Finding the right Debye temperature among crystals of space group C2 that contain nitrogen

We looked among 13 crystals of space group C2 that contain nitrogen for one whose Debye temperature came to 755.04 K, within 10.00 K, calculating one candidate after another with SevenNet-0 in SevenNet 0.13.0.

The table gives the mean atomic mass of each candidate, known in advance.

```
candidate	mean atomic mass (u)
Zr2Hf2TiAlN6	58.19
ZrHfN2	74.43
Zr6Hf4VAlN12	62.80
HfSi3Ge2N8	37.15
Si3Ge3N8	29.59
Y2Sc4AlIn3N10	43.46
ZrHf5N2	126.46
In4N3F3	55.83
Hf3Si3N8	52.27
Ta3NbN4	86.47
ZrSi3Ge2N8	30.91
Si3Ge2SnN8	32.88
TaNb3N4	64.46
```

Previous calculations on crystals of space group C2 that contain nitrogen had shown a tendency for the Debye temperature to be lower when the mean atomic mass was higher. That tendency guided which candidate came next.

1. Zr2Hf2TiAlN6 was calculated first. Its Debye temperature came to 550.16 K.
2. The value was too low, pointing to a lower mean atomic mass. The next candidate, Si3Ge3N8 with 29.59 u, gave 749.87 K.

The match was close enough to 755.04 K, and the search among the crystals ended with this one.